Question: at which biaxial strain in the (111) plane does the density of NbC (rock salt) reach 8.09 g/cm³, within 0.02 g/cm³? Calculations with r2SCAN in GPAW answer it. The calculations can be done at -4.5, -3, -1.5 and 0 % and at no other setting.

Start at 0 %. Result: 7.77 g/cm³. Because stretching a crystal usually lowers its density and the current value is too low, the next setting to try is −1.5 %. This yields 7.92 g/cm³.

A straight line through the last two runs reaches the target at about −3.2 %. The nearest available setting is −3 %. It gives 8.08 g/cm³. The tolerance is met. The search stops here.